## Finding a crystal with a set effective hole mass among crystals of space group R-3m

Of 11 crystals of space group R-3m, we looked for one with an effective hole mass of 0.26 mₑ to within 0.03 mₑ, calculating the effective hole mass with r2SCAN+rVV10 in VASP for one candidate at a time. The table below lists the band gap of each candidate from earlier calculations.

```
candidate  band gap (eV)
Bi2Te3               0.7
LiYSe2               1.9
NaTlO2               1.0
AlSiSe               1.4
LiYTe2               1.3
ScAlN2               1.1
ScInN2               2.3
Al4C3                1.7
As2Te2Se             0.6
LiAgCl2              3.1
LiYS2                2.3
```

We relied on a trend seen earlier for crystals of space group R-3m, where those with a larger band gap mostly also had a larger effective hole mass.

1. The effective hole mass of LiYTe2, the first candidate, was 0.40 mₑ.
2. To bring the value down, we picked NaTlO2, with a smaller band gap of 1.0 eV, and obtained 1.12 mₑ.
3. The result for NaTlO2 moved away from the target, against the rule of thumb, so the band gap was not all that counted. The search went on. Since the result was too high, we chose As2Te2Se, with a smaller band gap of 0.6 eV. It gave 0.26 mₑ.

This was the crystal the search had been looking for, found after three runs.